Which of 11 crystals that contain magnesium has a band gap of 1.19 eV, within 0.10 eV? The band gap is calculated for one candidate at a time with r2SCAN in VASP 6.6.1.

Earlier calculations give the formation energy of each candidate:

```
candidate   structure  formation energy (eV/atom)
Mg2GeO4        spinel                      −2.622
MgZn4S5          Imm2                      −1.110
CaMgAsI          Pmm2                      −1.095
Mg4Ni3           C2/m                      −0.011
Y2Mg3Zn5         Amm2                      −0.172
Mg2ZnSe2S      Cmc2_1                      −1.306
MgWN2        P6_3/mmc                      −1.108
Mg2Sb2O7         C2/m                      −2.039
MgAg2SnS4       I-42m                      −0.661
MgCd2TeSe2     Cmc2_1                      −0.908
MgBeSi2As4        I-4                      −0.316
```

The choice follows a trend seen in earlier results for crystals that contain magnesium: where the formation energy is higher, the band gap is mostly smaller.

Run 1 is Mg2ZnSe2S. Its band gap is 3.14 eV.

To bring the value down, Y2Mg3Zn5 is taken next, with a higher formation energy of −0.172 eV/atom. It gives 0.00 eV.

A linear estimate from the last two results gives a formation energy of about −0.602 eV/atom. The closest remaining candidate is MgAg2SnS4 (−0.661 eV/atom), which yields 0.97 eV.

Joining the last two results by a straight line, the target corresponds to a formation energy near −0.772 eV/atom. Next is MgCd2TeSe2, at −0.908 eV/atom, giving 1.15 eV.

This is the crystal that was looked for, after four runs.